Which of the crystals of space group Pm-3m has the wanted transverse speed of sound

This search runs through 12 crystals of space group Pm-3m, one calculation at a time, until one has a transverse speed of sound of 2.84 km/s, within 0.10 km/s. All calculations use WC in SIESTA.

Earlier calculations already provide the volume per atom of each candidate, as listed below.

```
candidate  volume per atom (Å³)
SrPb3O4                    17.4
Pb4SeS3                    27.0
Li8Se3S                    17.4
Mg3SnSe4                   22.7
Mg8Si3Ge                   21.5
Sr3PbO4                    17.0
Pb4Se3S                    28.4
Li8SeS3                    16.2
Mg8SiGe3                   21.7
Ti3NbN4                     9.8
MgSn3Se4                   25.8
SnPb3Te4                   33.3
```

Earlier results for crystals of space group Pm-3m show that those with a larger volume per atom mostly have a lower transverse speed of sound. This trend guides the choice among the candidates.

1. We start with Pb4Se3S. Its transverse speed of sound is 1.96 km/s.
2. Too low, so we move to a smaller volume per atom. The choice is Mg3SnSe4, whose volume per atom is 22.7 Å³, and its result is 2.83 km/s.

The target of 2.84 km/s has now been reached closely enough, and this crystal ends the search after two runs.